Picking one of the crystals that contain tin by its elastic constant C33

Task: among 10 crystals that contain tin, locate one whose elastic constant C33 lies within 8.00 GPa of 232.53 GPa. Each candidate gets its own MACE-MPA-0 calculation in MACE 0.3.16. Earlier calculations give the volume per atom for each candidate, listed in the table below.

```
candidate            volume per atom (Å³)
SiGe3Sn6 (R3m)                      30.08
Fe3Mo3Sn2 (P-6m2)                   15.57
AuRhSn2 (P-3m1)                     21.27
Ti12In2TlSn (P-6m2)                 18.14
ZnCo2Sn (P4/mmm)                    13.48
Ti12In2SiSn (P-6m2)                 17.37
Cs4TiSnI12 (R-3m)                   47.53
Sr3SnSe (P3m1)                      39.72
Mn2CdSnO6 (R3)                      12.02
Hf2NiPtSn2 (R3m)                    20.29
```

Earlier results for crystals that contain tin show that those with a larger volume per atom mostly have a lower elastic constant C33. This guides the choice of candidates. The calculation for Ti12In2SiSn, our first pick, gives 223.97 GPa. Below target, so a smaller volume per atom is next: Fe3Mo3Sn2 (15.57 Å³) gives 213.28 GPa. The result for Fe3Mo3Sn2 moves away from the target, against the rule of thumb. So the volume per atom is not all that counts, and we continue. We need a higher value and turn to ZnCo2Sn, with a smaller volume per atom of 13.48 Å³. It returns 209.19 GPa. ZnCo2Sn breaks the expected trend and moves the value away from the target. We note that the volume per atom is not everything and continue. We need a higher value and turn to Mn2CdSnO6, with a smaller volume per atom of 12.02 Å³. It returns 228.08 GPa. This crystal is the one the search looks for, so it stops here.